**Tuning the mean nearest-neighbour distance of InBSbP (R3m) by pressure**

We search for the pressure that brings the mean nearest-neighbour distance of InBSbP (R3m) to 2.199 Å. The tolerance is 0.003 Å. All runs use MACE-MPA-0 in MACE. Runs are possible only at 0, 1.5, 3 and 6 GPa.

We start at 0 GPa. The result is 2.207 Å. The value so far is too high. We know that pressure usually brings the atoms closer together. This points to 1.5 GPa as the next setting. It gives 2.194 Å. The search ends without a match. Settings 0 GPa and 1.5 GPa are neighbours, and 2.199 Å falls between their results. Neither lies within the tolerance. Closest is 1.5 GPa, which gives 2.194 Å. Interpolating between the two results gives about 0.9 GPa.